Which pressure gives KNb2BiO6 (P4/mmm) a density of 6.840 g/cm³, to a tolerance of 0.020 g/cm³? Runs with PET-MAD-S 1.6 in UPET settle the question. The available runs are limited to the settings 0, 2.5, 5 and 10 GPa.

A first run at 0 GPa gives 6.763 g/cm³. The value so far is too low. Since pressure raises the density, the next setting is 5 GPa, which gives 6.931 g/cm³. Drawing a straight line through the two latest results gives roughly 2.3 GPa. The run is made at 2.5 GPa, the nearest available, and returns 6.849 g/cm³. That result lies within the tolerance, and the search is complete.